This entry seeks a crystal with a volume per atom of 24.03 Å³, within 0.70 Å³, among 12 crystals that contain yttrium. Each candidate is calculated in turn with PBEsol, using VASP 6.6.1. For all candidates the mean atomic mass is available in advance:

```
candidate	structure	mean atomic mass (u)
YTlTe2	I4/mcm	137.1
Y2Sc4AlIn3N10	C2	43.5
LuYGa2O6	Imm2	49.9
YScAl2O6	R32	28.4
Y3Se2S	Immm	76.1
La3YC	Pm-3m	103.5
Y2ZrNb	Pmm2	90.5
YAlGaN3	P1	37.9
YH2F	P4/mmm	27.5
LaYCl6	P-6	55.1
NaYAu5Ir5	Cmm2	171.5
YGa6	Pm-3m	72.5
```

Among crystals that contain yttrium, a higher mean atomic mass has mostly gone with a larger volume per atom in earlier results, and the choice is guided by this. The first candidate is LuYGa2O6, with a volume per atom of 10.94 Å³. With the result below the target, YTlTe2 follows, having a mean atomic mass of 137.1 u, which is higher. Its result is 32.30 Å³. The straight line through the two most recent results meets the target at a mean atomic mass of about 103.3 u. Nearest of the rest is La3YC, at 103.5 u, with a result of 28.87 Å³. Drawing a straight line through the two latest results gives a mean atomic mass of roughly 56.1 u. LaYCl6, with 55.1 u, is nearest among those remaining and returns 24.35 Å³. With the target of 24.03 Å³ met within the tolerance, the search ends here, after four runs, with this crystal.